At which biaxial strain in the (0001) plane does the density of states near the Fermi level of Rh3Pb2S2 (R-3m) come to 0.499 states/eV per atom, within 0.006 states/eV per atom? I settle this with PBEsol calculations in GPAW 26.7.0. My calculations are restricted to the settings -2, -1, 0, +1 and +2 %, so I cannot evaluate any value in between.

The first run, at 0 %, gives 0.531 states/eV per atom. The value is too high, but I do not yet know the direction. At +2 %, I obtain 0.589 states/eV per atom. The linear estimate from the last two runs is about -1.1 %. The closest setting is -1 %. It gives 0.501 states/eV per atom. The result lies within the tolerance. I end the search after three runs.